Selecting from films with (11-20) faces on the basis of surface energy

To find which of 12 films with (11-20) faces reaches a surface energy of 1.65 J/m² within 0.06 J/m², calculations with PET-OMAD-S in UPET are made candidate by candidate.

Earlier calculations provide the mean nearest-neighbour distance for every candidate, as collected in the following table.

| candidate | crystal structure | film | mean nearest-neighbour distance (Å) |
|---|---|---|---|
| GaInAsP(11-20) | P3m1 | 6.2 Å | 2.408 |
| AlGaInAs3(11-20) | P3m1 | 6.2 Å | 2.477 |
| MgZn2O3(11-20) | P3m1 | 6.4 Å | 1.901 |
| AlBN2(11-20) | R3m | 4.3 Å | 1.573 |
| SnGeSiC(11-20) | P3m1 | 3.7 Å | 1.997 |
| AuSbTe2(11-20) | R3m | 4.1 Å | 2.681 |
| Ti3AlN4(11-20) | P3m1 | 8.0 Å | 1.896 |
| SnPb4Te4Se(11-20) | R3m | 9.1 Å | 2.965 |
| Sn2TeS(11-20) | R-3m | 6.4 Å | 2.791 |
| LaHg2(11-20) | P6/mmm | 10.0 Å | 3.060 |
| Ga3In2As4P(11-20) | R3m | 6.1 Å | 2.450 |
| Mg2CdHgTe4(11-20) | P3m1 | 11.4 Å | 2.759 |

Among films with (11-20) faces, a larger mean nearest-neighbour distance has mostly gone with a lower surface energy in earlier results, and this guides the search.

1. The first candidate is AlGaInAs3(11-20), and its surface energy comes out as 0.64 J/m².
2. Next, because the value is too low, comes AlBN2(11-20), whose mean nearest-neighbour distance of 1.573 Å is smaller. Its result is 1.69 J/m².

The crystal thus meets the target within the tolerance, and the search ended.